In this example we search 13 crystals of space group Pmmm for a density of states near the Fermi level of 1.6 states/eV per atom, allowing 0.1 states/eV per atom, and we calculate the density of states near the Fermi level of one candidate at a time with PBEsol in FLEUR. The geometries entering these calculations come from a prior relaxation with PBE.

The mean atomic mass of each candidate is known beforehand and is listed below.

| candidate | mean atomic mass (u) |
|---|---|
| Mn2Al4NiHg | 60 |
| Fe3Ni3Si2 | 50 |
| NbVSi2 | 50 |
| Ni2PdPt | 105 |
| Ta2Ni3Ru3 | 105 |
| MnNi3 | 58 |
| CuPt3 | 162 |
| MnCoNiRu | 68 |
| CoAgRu2 | 92 |
| Mn2ZnAl4Ni | 43 |
| MnCuPd2 | 83 |
| Zr3TiN4 | 47 |
| KLaSi4 | 48 |

For crystals of space group Pmmm, earlier results suggest that the mean atomic mass and the density of states near the Fermi level tend to rise together: a higher mean atomic mass mostly comes with a higher density of states near the Fermi level. This helps us choose among the candidates. Beginning with NbVSi2, we find a density of states near the Fermi level of 0.6 states/eV per atom. As the last result is too low, we pick Ni2PdPt, whose mean atomic mass of 105 u is higher, and find 1.6 states/eV per atom. That falls within the tolerance, so the search ends here with this crystal after two runs.